Calculations with optB88-vdW in SIESTA 5.4.2 were performed for one candidate at a time, to identify which of 10 films with (11-20) faces has an electron affinity of 3.90 eV within 0.04 eV. Structural relaxation was carried out beforehand with PBEsol. The table below lists the band gap of each candidate as known from earlier calculations.

| candidate | crystal structure | film | band gap (eV) |
|---|---|---|---|
| InAgO2(11-20) | R-3m | 6.6 Å | 0.6 |
| SrZrBi2(11-20) | R-3m | 4.3 Å | 0.8 |
| TlBiTeSe(11-20) | R3m | 4.4 Å | 1.3 |
| GaBP2(11-20) | P3m1 | 7.0 Å | 1.0 |
| GaInSbP(11-20) | R3m | 8.4 Å | 0.9 |
| Ga2InAs3(11-20) | P3m1 | 8.2 Å | 1.1 |
| MgSe(11-20) | wurtzite | 4.2 Å | 3.3 |
| Pb2SeS(11-20) | P3m1 | 10.4 Å | 0.5 |
| GeTe(11-20) | R3m | 12.5 Å | 0.7 |
| Sn2TeS(11-20) | R-3m | 4.3 Å | 1.1 |

The choice of candidates relied on earlier results for films with (11-20) faces, in which the electron affinity is mostly smaller where the band gap is larger.

The calculation for Pb2SeS(11-20), taken first, yields 4.12 eV. This is above the target, so a crystal with a larger band gap was chosen next: GaInSbP(11-20), whose band gap is 0.9 eV. It gives 3.92 eV. The result matches the target of 3.90 eV within the tolerance, so this is the crystal sought.